# Selecting from crystals that contain tin by Debye temperature

Using SevenNet 0.13.0 with SevenNet-l3i5, we go through 11 crystals that contain tin, one at a time, to find a Debye temperature of 110.89 K within 10.00 K. From earlier calculations we already know the mean nearest-neighbour distance of each candidate:

```json
[
  {"candidate": "SnSiO3", "structure": "P2/c", "mean nearest-neighbour distance (Å)": 1.76},
  {"candidate": "Ba2RuSnO6", "structure": "Fm-3m", "mean nearest-neighbour distance (Å)": 2.22},
  {"candidate": "SiSn", "structure": "wurtzite", "mean nearest-neighbour distance (Å)": 2.63},
  {"candidate": "SiGe2Sn", "structure": "P-4m2", "mean nearest-neighbour distance (Å)": 2.49},
  {"candidate": "Ni2Cu3AgSn2", "structure": "Pm", "mean nearest-neighbour distance (Å)": 2.59},
  {"candidate": "SnTe2", "structure": "Fd-3m", "mean nearest-neighbour distance (Å)": 2.99},
  {"candidate": "Fe2Sn3Pb", "structure": "Fmm2", "mean nearest-neighbour distance (Å)": 2.79},
  {"candidate": "Zn2GeSnO6", "structure": "R3", "mean nearest-neighbour distance (Å)": 1.97},
  {"candidate": "MgSnN2", "structure": "P3m1", "mean nearest-neighbour distance (Å)": 2.07},
  {"candidate": "Hf4Si2GeSnO16", "structure": "P-4m2", "mean nearest-neighbour distance (Å)": 1.81},
  {"candidate": "Ba2SrSn3O9", "structure": "P-3m1", "mean nearest-neighbour distance (Å)": 2.25}
]
```

Among crystals that contain tin, a larger mean nearest-neighbour distance has mostly gone with a lower Debye temperature in earlier results, which helps us decide what to try. The search begins with SiGe2Sn, which gives 257.58 K. With the result above the target, the next choice is SnTe2, which has a larger mean nearest-neighbour distance of 2.99 Å. Its result is 103.91 K. That matches the target of 110.89 K, so this is the crystal we were looking for, found after two runs.